### The biaxial strain in the (0001) plane at which NbN (WC type) reaches the wanted mean nearest-neighbour distance

For NbN (WC type), we want a mean nearest-neighbour distance of 2.2305 Å (within 0.0020 Å) and ask which biaxial strain in the (0001) plane gives it. Calculations with PBEsol in VASP 6.6.1 were used to find out. The runs were limited to -1, 0, +1 and +2 %, so no other settings were available to us.

We started at 0 % and got 2.2152 Å. Our current value is too low. From physics we expect that stretching a crystal usually moves its atoms apart. Following that, we chose +1 %, and it gave 2.2250 Å. A straight line through the last two runs reaches the target at about +1.6 %. The nearest setting we can use is +2 %, and it gives 2.2350 Å. The target of 2.2305 Å lies between the results for +1 % and +2 %, which are neighbouring settings, but neither result is within the tolerance. The closest one is +2 % with 2.2350 Å. A straight line between the two results would reach the target at about +1.6 %.